### Searching among films with (111) faces for a set value of surface energy

This search covers 9 films with (111) faces. The target is a surface energy of 2.0 J/m², within 0.1 J/m². PBEsol calculations in the unnamed code are run for one candidate at a time. Earlier calculations provide one mean nearest-neighbour distance per candidate. The table lists these values.

| candidate | crystal structure | film | mean nearest-neighbour distance (Å) |
|---|---|---|---|
| NaPb3(111) | Cu3Au type | 8.4 Å | 3.37 |
| Cs2TeCl6(111) | Fm-3m | 6.0 Å | 2.77 |
| GaFe3(111) | Cu3Au type | 6.2 Å | 2.49 |
| CoPt3(111) | Cu3Au type | 6.6 Å | 2.66 |
| MnPt3(111) | Cu3Au type | 8.9 Å | 2.70 |
| Sn(111) | fcc | 5.6 Å | 3.19 |
| NbCd3(111) | Cu3Au type | 12.2 Å | 2.94 |
| Mg2Sc6O(111) | Fm-3m | 15.6 Å | 2.41 |
| Rb2SbCl6(111) | Fm-3m | 17.5 Å | 2.73 |

Among films with (111) faces, a larger mean nearest-neighbour distance mostly goes with a lower surface energy. The search uses this rule to choose the next candidate. The calculation for Sn(111) comes first. It yields 0.3 J/m². Too low, so we move to a smaller mean nearest-neighbour distance. The candidate is CoPt3(111), at 2.66 Å. The calculation yields 2.0 J/m². This is the crystal that was looked for. No further candidates need to be checked.